This search looks for the biaxial strain in the (001) plane at which the in-plane stress of Lu2CdS4 (spinel) equals 1.191 GPa within 0.100 GPa. Each run is an r2SCAN calculation in VASP 6.6.1. The available settings are -1.6, -0.8, +0.8 and +1.6 %. I cannot run the calculation at any other value.

My first run is at -1.6 % and gives -1.300 GPa. So far the result has been too low. More stretching needs more tensile stress, which is why I chose +0.8 % for the next run. The result was 0.615 GPa. A linear estimate from the last two runs puts the target near +1.52 %, so I run at +1.6 %, the closest setting available. It gives 1.219 GPa. With that, the target is met and no further runs are needed.